### Search over pressure for a target lattice parameter a of Ca2TaBiO6 (P2_1/c)

I wanted to know at which pressure the lattice parameter a of Ca2TaBiO6 (P2_1/c) reaches 8.767 Å, within 0.030 Å. I answered this with calculations using SevenNet-l3i5 in SevenNet 0.13.0. My runs can be set up at 0, 4, 8 and 16 GPa and nowhere else.

A first calculation at 8 GPa gives 8.434 Å. The current value is too low. From physics, pressure usually shortens the lattice parameters. The next setting is therefore 0 GPa, and there the value is 8.783 Å. That result lies close enough to the target of 8.767 Å, and the search stops after two runs.